At which biaxial strain in the (001) plane does the density of Si3Ge2SnC2 (Cm) reach 4.51 g/cm³, within 0.01 g/cm³? Calculations with GFN1-xTB in tblite are used to answer this question. Within this study, a crystal can be computed at -1, -0.5, 0, +0.5 and +1 % only.

At 0 %, the starting point, the calculation returns 4.56 g/cm³.

It is well established that stretching a crystal usually lowers its density. As the current result was too high, the setting +1 % was the sensible next choice, and it returned 4.51 g/cm³. With this result inside the tolerance, the search is complete after two runs.